## Adjusting share of Zr replaced by Sc to reach a target Poisson's ratio in ZrB2 (P6/mmm)

For ZrB2 (P6/mmm), the share of Zr replaced by Sc is sought at which the Poisson's ratio equals 0.1497 to within 0.0020. The calculations employ PET-OMAD-S and were run in UPET 0.3.1. Runs are possible at 0, 33.3, 66.7 and 100 % and at no other settings.

The initial run was made at 66.7 % and produced 0.1290. The value falls short of the target, but from one run it cannot be told which way to go. A second calculation at 33.3 % was carried out for this reason and yielded 0.1401. On a straight-line estimate through the last two results, the target lies at about 4 %. The next run was therefore made at 0 %, the nearest possible setting, and gave 0.1508. The tolerance is met, and the search is accordingly closed.